## Search over biaxial strain in the (0001) plane for a chosen density of Zn4SeS3 (P3m1)

For Zn4SeS3 (P3m1) I look for the biaxial strain in the (0001) plane that brings the density to 4.350 g/cm³, give or take 0.010 g/cm³, using PBE in VASP 6.6.1. The settings available to me are -2, -1, 0, +1 and +2 %, and no others.

At 0 % the first run gives 4.313 g/cm³. The last result is too low, and stretching a crystal usually lowers its density. I therefore chose -1 % as the next setting. Result: 4.374 g/cm³. No setting reaches 4.350 g/cm³ within the tolerance. The neighbouring settings -1 % and 0 % give results on either side of it, but neither is close enough. The closest is -1 %, at 4.374 g/cm³. A straight line between the two results reaches 4.350 g/cm³ at about -0.6 %.